## Crystals of space group Pm-3m screened for shortest interatomic distance

Among 12 crystals of space group Pm-3m, I searched for one with a shortest interatomic distance of 1.941 Å, within 0.030 Å. The calculations used PBEsol in the unnamed plane-wave code, one candidate per run. This table lists the known mean atomic mass of every candidate.

```
candidate  mean atomic mass (u)
Ba3SiO                     91.2
VN                         32.5
Mn3GaC                     49.3
Fe4N                       47.5
Ba3PtC                    123.8
Ti3InN                     54.5
Ca                         40.1
Lu3SnC                    131.1
Cr                         52.0
Ca3GeO                     41.8
SrB6                       21.8
Sr3SnO                     79.5
```

The choice was guided by earlier results for crystals of space group Pm-3m. In those, a higher mean atomic mass mostly came with a larger shortest interatomic distance.

Ca3GeO came first. Its shortest interatomic distance is 2.335 Å.

That is too high. So the next candidate has a lower mean atomic mass: SrB6, at 21.8 u. It gives 1.692 Å.

From the last two runs, a linear estimate gives a mean atomic mass of roughly 29.5 u. VN has 32.5 u, the nearest of those left. The result is 1.951 Å.

That matches the target of 1.941 Å. The search ends with this crystal, after three runs.